A band gap of 3.566 eV, within 0.200 eV, is to be found among 10 crystals of two elements. Calculations with HSE03 in VASP are carried out for one candidate at a time. Relaxation of the crystal structures had been carried out with PBE before the present calculations were made.

The candidates are listed below together with their mean atomic mass, which is already known.

```
candidate,structure,mean atomic mass (u)
InAs,rock salt,95
SiGe7,P3m1,67
SiGe,Cm,50
CaGe2,CdI2 type,62
TiS2,Pca2_1,37
CO2,P6_222,15
AlAs,wurtzite,51
InP,I-4m2,73
TeO2,P4_12_12,53
ZrO2,P4_2/nmc,41
```

The selection makes use of the observation, from earlier results for crystals of two elements, that a higher mean atomic mass is mostly accompanied by a smaller band gap.

A value of 5.400 eV results for ZrO2, the first candidate. The value is too high. The next candidate is therefore TeO2, whose mean atomic mass is higher, at 53 u, and for which 3.698 eV is obtained. This crystal meets the target of 3.566 eV within the tolerance and is thus the one that was sought. The search required two runs.